The question here concerns CuAsS (Pnma): what biaxial strain in the (001) plane brings its density to 5.09 g/cm³, give or take 0.01 g/cm³? Calculations with LDA, carried out in GPAW, provide the answer. In answering it, we can draw only on calculations at -1, 0, +1 and +2 %, the settings at which runs are possible.

A first calculation at 0 % returns 5.13 g/cm³. The result up to this point is too high. It is known that stretching a crystal usually lowers its density, so the setting has to be shifted accordingly, and with +2 % the calculation gives 5.05 g/cm³. A straight line through the last two runs reaches the target at about +1.0 %. The nearest available setting is +1 %, and there the result is 5.09 g/cm³. The result is close enough to the target value of 5.09 g/cm³ to fall within the tolerance, and the search is complete after three runs.